Which of the crystals that contain nitrogen has the wanted entropy at 298 K

We look for a crystal with an entropy at 298 K of 34.7 J/(K·mol of atoms), allowing 0.7 J/(K·mol of atoms). There are 14 candidates, all crystals that contain nitrogen. The calculations use PBEsol in VASP 6.6.1, one candidate at a time.

The table below gives the volume per atom for each candidate. The values come from earlier calculations.

```
candidate,structure,volume per atom (Å³)
Zr2HfCN2,I4/mmm,12.0
SrCa3Zn2N4,Amm2,16.5
TaN,WC type,10.7
InBPN,R3m,13.7
In4PN3,P-43m,17.7
AlN,zinc blende,10.5
Sc2GaN3,I4/mmm,10.7
Ca2N,R-3m,23.2
Zr3InN4,Pm-3m,12.1
TaV2N3,R32,9.2
LiMgN,half-Heusler,10.2
SrCa2BiN,P4/mmm,24.5
Ga4PN3,P-43m,13.3
SrCa3Br2N2,Pm,20.9
```

The rule for crystals that contain nitrogen is simple. A larger volume per atom mostly comes with a higher entropy at 298 K. So volume per atom guides the search.

First candidate: TaN. Result: 16.9 J/(K·mol of atoms). The value is too low. A larger volume per atom should help, so we try SrCa2BiN (24.5 Å³). It gives 34.8 J/(K·mol of atoms). This is the crystal we were looking for.